The search covered 9 crystals that contain gallium, and the aim was a band gap of 1.52 eV, within 0.06 eV. The band gap was obtained for each candidate in turn with r2SCAN+D3(BJ) in GPAW 26.7.0. Before these calculations, the structures had been relaxed with a different method, PBEsol. For every candidate, the mean atomic mass had been known beforehand. The values are given below.

```json
[
  {"candidate": "LaGa2 (P6/mmm)", "mean atomic mass (u)": 92.8},
  {"candidate": "Ga2InP3 (P3m1)", "mean atomic mass (u)": 57.9},
  {"candidate": "Ga2In2AsP3 (Pm)", "mean atomic mass (u)": 67.1},
  {"candidate": "Ga3As2P (Pmm2)", "mean atomic mass (u)": 65.0},
  {"candidate": "GaInBiAs (Pmm2)", "mean atomic mass (u)": 117.1},
  {"candidate": "AlGa3SbAs2P (Pm)", "mean atomic mass (u)": 67.3},
  {"candidate": "Ga2AsP (F-43m)", "mean atomic mass (u)": 61.3},
  {"candidate": "GaTlAsP (Pmm2)", "mean atomic mass (u)": 95.0},
  {"candidate": "AlGa2As3 (P3m1)", "mean atomic mass (u)": 65.2}
]
```

In choosing among the candidates, use was made of earlier results for crystals that contain gallium: those with a higher mean atomic mass had mostly shown a smaller band gap.

The search began with GaInBiAs, which gave 0.00 eV. Since the result was too low, the search moved to AlGa3SbAs2P, a crystal with a lower mean atomic mass of 67.3 u. Its value was 0.80 eV. As the value was below the target, Ga2InP3 was calculated next, having a lower mean atomic mass, 57.9 u. It gave 1.49 eV. With this, the crystal in question had been found, and the search concluded.